Using r2SCAN+D3(BJ) in VASP 6.6.1, I searched for the biaxial strain in the (100) plane at which the volume per atom of Mo4Se3S5 (Cm) equals 17.83 Å³, within a tolerance of 0.05 Å³. Please keep in mind that the runs are restricted to -3.6, -2.4, -1.2 and 0 %.

At 0 %, the first calculation gave 18.86 Å³. It is known that stretching a crystal usually gives it more volume. As the value was too high, the next run used −2.4 %, and the result was 18.15 Å³. A linear estimate based on the last two runs gives about −3.5 %, so I took the nearest available setting, −3.6 %. It gave 17.80 Å³. As this is within the tolerance, no further runs were needed. The search took three runs in total.